The aim is to find which of 13 crystals that contain iron has a density of states near the Fermi level of 0.89 states/eV per atom to within 0.04 states/eV per atom. Candidates are taken one at a time and calculated with vdW-DF-C09 in SIESTA 5.4.2. We took the structures as relaxed with PBEsol and did not relax them again. The table below lists the mean atomic mass of each candidate, which is already known.

| candidate | structure | mean atomic mass (u) |
|---|---|---|
| TiFeO3 | R3c | 30.3 |
| MnFeNi | P3m1 | 56.5 |
| FeB4 | Pnnm | 19.8 |
| FeMoSi2 | P2_1 | 52.0 |
| FeNi | C2/m | 57.3 |
| ScFeO3 | R3m | 29.8 |
| InFe2O4 | R-3m | 41.5 |
| ScFe2 | cubic Laves | 52.2 |
| Fe6NiAg | P-6m2 | 62.7 |
| Fe4Ni3Pt | C2/m | 74.3 |
| Ti2MnFe | P4/mmm | 51.6 |
| LaFeSi | P4/nmm | 74.3 |
| KLaTaFeO6 | F-43m | 51.1 |

Earlier results suggest a useful rule for crystals that contain iron: those with a higher mean atomic mass mostly have a higher density of states near the Fermi level. The search followed this rule.

1. First we calculate FeMoSi2 and obtain 0.79 states/eV per atom.
2. The last result falls short, so we go to FeNi, where the mean atomic mass is higher (57.3 u). The calculation gives 0.86 states/eV per atom.

This crystal therefore meets the requirement, which completes the search after two runs.